The question is which of 13 single layers that contain selenium has an effective electron mass of 0.337 mₑ, within 0.030 mₑ. The effective electron mass is calculated with GLLB-SC in GPAW 26.7.0, one candidate at a time. Before these calculations, the structures were relaxed with r2SCAN.

Earlier calculations supply the band gap of the candidates, which the table below collects.

```
candidate,band gap (eV)
W2TeSe3,1.891
Mo4Te3Se4S,1.780
HfPtSe3S,1.029
Pt4Te4SeS3,1.282
WMoTe2Se2,1.766
PtSnSe3S,1.464
Al4TeSe2S,2.770
ScGeBiSe4,1.788
In4TeSe2S,2.312
Ga4Se3S,3.326
Al8Te4SeS3,2.274
PtTeSe,1.320
W3MoTe2Se6,1.838
```

In single layers that contain selenium, as earlier results show, the effective electron mass mostly falls as the band gap rises, being smaller where the band gap is larger, and the choice follows this.

Starting with W3MoTe2Se6, the result is 0.396 mₑ. Since the result is too high, W2TeSe3 is taken next, with its larger band gap of 1.891 eV. It gives 0.339 mₑ. The result meets the target of 0.337 mₑ within the tolerance, so this is the crystal sought.